At which strain along [100] under uniaxial stress does the uniaxial stress of ZrSnPb2O6 (Pmm2) reach 1.3 GPa, within 0.3 GPa? We answer this with PBE calculations in VASP 6.6.1. The calculations are limited to a fixed set of settings, namely -1.5, -0.75, +0.75 and +1.5 %.

The search begins at +1.5 %, with a result of 2.7 GPa.

It is well established that more stretching needs more tensile stress. With the current value too high, the sensible next choice is -0.75 %, and it yields -1.4 GPa.

A linear estimate through the two most recent results points to about +0.73 %. At +0.75 %, the nearest setting available, we get 1.4 GPa.

This is close enough to the target of 1.3 GPa, within the tolerance, and the search ends after three runs.